At what strain along [100] under uniaxial stress does the maximum zone-centre phonon frequency without LO shift of MgWO4 (P2/c) come to 904.55 cm⁻¹, within 0.40 cm⁻¹? To find out, we ran PBEsol calculations in VASP at several settings. The settings open to us are -0.75, 0, +0.75 and +1.5 %, and no runs are possible in between.

At +1.5 %, the first calculation yields 895.76 cm⁻¹. Since the extreme setting we began with gave a value that was too low, the search could only proceed in one direction. Running +0.75 % next gave 898.81 cm⁻¹. A straight line through the last two runs reaches the target at about -0.66 %. The nearest available setting is -0.75 %, and it gives 904.55 cm⁻¹. The result is within the tolerance, which completes the search after three runs.